Among 10 sheets that contain sulfur, one is sought with an electron affinity of 4.90 eV, within 0.05 eV. Since each electron affinity must be calculated with PBE+D3(BJ) in the unnamed code, the candidates are taken one by one.

The table below lists the mean nearest-neighbour distance of every candidate, taken from earlier calculations.

```
candidate,form,mean nearest-neighbour distance (Å)
AsPS3,4 layers,2.169
PtSnSe2S2,3 layers,2.480
Hf2Se3S,3 layers,2.613
SnSeS,single layer,2.635
MoS2,2 layers,2.401
HfSeS,2 layers,2.586
PtS2,2 layers,2.391
ZrSeS,2 layers,2.601
W2Se3S,single layer,2.471
Pt3Se4S2,2 layers,2.450
```

Among sheets that contain sulfur, a larger mean nearest-neighbour distance has mostly been found together with a larger electron affinity in earlier results. The search makes use of this.

The search opens with ZrSeS. Its electron affinity is 5.34 eV.

This is too high, so a crystal with a smaller mean nearest-neighbour distance is chosen next: W2Se3S, with a mean nearest-neighbour distance of 2.471 Å. It gives 3.51 eV.

From the last two results, a linear estimate places the target near a mean nearest-neighbour distance of 2.570 Å. HfSeS, with 2.586 Å, is the nearest candidate left and gives 5.05 eV.

Since the value lies above the target, PtSnSe2S2 follows, with its smaller mean nearest-neighbour distance of 2.480 Å. It yields 4.88 eV.

This agrees with the target of 4.90 eV within the tolerance, which identifies the crystal sought after four runs.